The aim is to determine at which strain along [100] under uniaxial stress the transverse strain of TiGeO4 (Pmmm) reaches −0.32 %, within 0.07 %. This is addressed with calculations at the PBE level in Quantum ESPRESSO. Calculations are available only at -2, -1, +1 and +2 %.

Initially, a run is made at −2 %. It returns 0.71 %. A crystal that is stretched in one direction usually shrinks across it, as is known. As the value so far is too high, the search continues with −1 %, which produces 0.35 %. The last two results, joined by a straight line, point to about +0.9 %. The nearest available setting is used, at +1 %, and gives −0.35 %. This is within the tolerance of the target, and the search ends here.